Among 9 crystals of space group P-43m that contain tin, we look for one with a transverse speed of sound of 2.50 km/s, to within 0.08 km/s. Candidates are calculated one after another with PBEsol in VASP.

Previous calculations supply the volume per atom for all candidates. They are collected in the following table.

\begin{tabular}{lr}
\hline
candidate & volume per atom (Å³) \\
\hline
Hf3TiNi4Sn4 & 17.97 \\
K4SnTe4 & 40.39 \\
Nb4Co4SnPb3 & 17.60 \\
Si7Sn & 21.59 \\
Si3SnC4 & 11.61 \\
Sn5C3 & 20.04 \\
Sn3P4 & 24.20 \\
Ti4PdPt3Sn4 & 19.37 \\
SiSn7 & 32.74 \\
\hline
\end{tabular}

Among crystals of space group P-43m that contain tin, a larger volume per atom mostly goes with a lower transverse speed of sound, as earlier results show. The search uses this to pick candidates. First comes Si3SnC4, whose transverse speed of sound is 5.73 km/s. Too high, so we move to a larger volume per atom. For SiSn7, with 32.74 Å³, the result is 2.11 km/s. Below the target: the next choice is Si7Sn, with a smaller volume per atom of 21.59 Å³, giving 4.14 km/s. The result is too high. With a larger volume per atom of 24.20 Å³, Sn3P4 is next and gives 2.50 km/s. Sn3P4 reaches the target, at 2.50 km/s, after four runs in total.